Which of 9 crystals that contain tin has a minimum direct gap of 2.9 eV, within 0.1 eV? The minimum direct gap is calculated with r2SCAN in VASP 6.6.1, one candidate at a time.

From earlier calculations, each candidate has a known volume per atom:

| candidate | structure | volume per atom (Å³) |
|---|---|---|
| MgCdSnS3 | P3m1 | 20.9 |
| Sn3As4 | P-43m | 28.1 |
| CaSn2PbO6 | Fm-3m | 13.3 |
| SnSiO4 | Pmn2_1 | 9.9 |
| BaScNbSnO6 | R3m | 14.0 |
| HfSnPb2O6 | Pmm2 | 14.0 |
| Si7Sn | Amm2 | 21.7 |
| K2GeSnI6 | Pm | 43.8 |
| Ge2SnO6 | C2/c | 13.3 |

The choice is guided by earlier results for crystals that contain tin: where the volume per atom is larger, the minimum direct gap is mostly smaller.

For Si7Sn, the first candidate, the minimum direct gap is 0.5 eV. That is too low, so a crystal with a smaller volume per atom is next: SnSiO4, whose volume per atom is 9.9 Å³. It gives 2.9 eV. This is the crystal that was looked for. It meets 2.9 eV, and the search needed two runs.